Among 10 crystals of space group Cmmm, the goal is a bulk modulus of 171.55 GPa, within 4.00 GPa. Candidates are calculated individually with PET-OMat-S using UPET.

Here is the volume per atom for each candidate, taken from earlier calculations:

| candidate | volume per atom (Å³) |
|---|---|
| Hf4TlSn2 | 22.364 |
| Hf3CN2 | 11.958 |
| MgZrInNi2 | 16.994 |
| Ti2Al2CoNiRh2 | 13.586 |
| Al3Sn | 19.823 |
| ZrHfCo4Si4 | 13.457 |
| CaZn3Pd2 | 17.887 |
| NbBrN | 17.797 |
| Y2AlGaPd8 | 17.767 |
| VWSi4 | 13.343 |

For crystals of space group Cmmm, earlier results show that those with a larger volume per atom mostly have a lower bulk modulus. That helps decide which candidate to try next.

I started with Hf4TlSn2, whose bulk modulus comes out as 103.77 GPa. Too low, so the next choice is CaZn3Pd2, whose volume per atom is smaller at 17.887 Å³. The result is 84.38 GPa. The rule of thumb fails for CaZn3Pd2, whose result is further off. The volume per atom is only part of the picture, so the search continues. Since the result is too low, I moved to a crystal with a smaller volume per atom, namely VWSi4 (13.343 Å³), which gives 190.34 GPa. From a straight line through the two most recent results, the target should sit at a volume per atom of about 14.149 Å³. The best match left is Ti2Al2CoNiRh2 at 13.586 Å³, giving 169.84 GPa. So this is the one, and the search ends after four runs.